Here's the question: at which pressure does the Fermi velocity of CoNiSiGe (Pmmm) reach 4.78 ×10⁵ m/s, to within 0.01 ×10⁵ m/s? We answer it with PBEsol calculations in VASP 6.6.1. The runs available to us cover 0, 3, 6, 9 and 12 GPa, and nothing in between.

First we try 0 GPa, which gives 4.61 ×10⁵ m/s. Look at where we started: an end of the range, and the value was already too low. Only one direction is left, so we go to 6 GPa, which gives 4.71 ×10⁵ m/s. A straight line through the last two runs hits the target at about 10.2 GPa. The nearest available setting is 9 GPa, and there we get 4.75 ×10⁵ m/s. A linear estimate from the last two runs points to about 11.3 GPa. Taking the nearest available setting, 12 GPa, we get 4.78 ×10⁵ m/s. Close enough to 4.78 ×10⁵ m/s, and the search ends after four runs.